The search is for a crystal among 15 crystals that contain rubidium whose band gap is 0.8 eV within 0.2 eV. Calculations with HSE06@PBE in GPAW are done for one candidate at a time. Structural relaxation was done separately with PBEsol, and the relaxed structures were used as input.

The following table lists the mean atomic mass of the candidates, which is known beforehand.

```
candidate     structure  mean atomic mass (u)
CsRb3Se6             Cm                    86
Rb2ClF           P4/mmm                    56
CsRbAl2BrCl5       Imm2                    53
Rb2S               Pnma                    68
RbAu3Se2          P-3m1                   139
RbLiTa2O6        P4/mmm                    55
CsRbCl2           P-3m1                    72
Rb2KTaO8          I-42m                    43
RbKH2            P4/mmm                    32
RbTlPtI6          F-43m                   138
RbNaO            P4/nmm                    41
RbYTeO             Pmm2                    79
CsRbGa2BrCl5       Imm2                    61
Rb2SnCl6          Fm-3m                    56
CsRb5Au2Ge8        Pmm2                    96
```

For crystals that contain rubidium, earlier results show that a higher mean atomic mass mostly goes with a smaller band gap. This was used to guide the choice. The first candidate is Rb2S, for which a band gap of 3.1 eV is obtained. To bring the result down, CsRb5Au2Ge8 was tried, having a higher mean atomic mass of 96 u. It gives 1.3 eV. Too high a value is obtained, so the search moves to a higher mean atomic mass. RbTlPtI6, at 138 u, gives 0.8 eV. The result lies within tolerance, so this is the crystal being searched for.